Calculations with MACE-MPA-0, performed in MACE 0.3.16, are used to determine the share of Pb replaced by Bi at which the lattice parameter a of PbSe (rock salt) equals 6.229 Å to within 0.001 Å. Within this study, a crystal can be evaluated at 0, 6.25, 12.5 and 25 % only.

Starting at 12.5 %, one obtains 6.219 Å. This is below the target, and a single run does not show in which direction to move. A second run is therefore made at 25 %, giving 6.208 Å. A linear estimate from the last two runs places the target near 1.1 %. The closest setting available is 0 %, which yields 6.229 Å. The target of 6.229 Å is thereby met within the tolerance, and the search stops here.

The following table summarises all runs in the sequence in which they were performed.

```
share replaced (%)  a (Å)
12.5                6.219
25                  6.208
0                   6.229
```